**Finding the biaxial strain in the (0001) plane at which GaN (wurtzite) reaches a target minimum direct gap**

For GaN (wurtzite), we look for the biaxial strain in the (0001) plane that gives a minimum direct gap of 2.36 eV within 0.03 eV. Each run is a calculation with GLLB-SC in GPAW. Before the present calculations, all structures were relaxed with PBE. Calculations can be carried out only at the following settings: 0, +1, +2 and +3 %.

Starting at 0 %, the value comes out as 2.90 eV. An initial value above the target, obtained at the limit of the range, left settings on only one side to try. Next was +1 %: 2.76 eV. According to a straight line through the last two points, the target lies at roughly +3.9 %. At +3 %, the nearest available setting, the value is 2.38 eV. Since this is within the tolerance, the search is complete.